Search over biaxial strain in the (0001) plane for a given Young's modulus of ScGaInN3 (P3m1)

At which biaxial strain in the (0001) plane does the Young's modulus of ScGaInN3 (P3m1) come to 238 GPa, within 3 GPa? Calculations with PBEsol in Quantum ESPRESSO 7.5 are used to answer this. Results can be obtained for 0, +0.75, +1.5 and +2.25 %, and for no setting in between or beyond.

The initial run is at 0 %. It gives 272 GPa. The first run used the setting at one end of the range. Its value was too high. Only settings on one side are left, so +0.75 % is next. It gives 255 GPa.

A straight line through the last two runs reaches the target at about +1.50 %. The nearest available setting is +1.5 %, which gives 237 GPa. With this result the target of 238 GPa is met within the tolerance, after three runs in total.

All runs are summarised below in order of execution.

| strain (%) | Young's modulus (GPa) |
|---|---|
| 0 | 272 |
| 0.75 | 255 |
| 1.5 | 237 |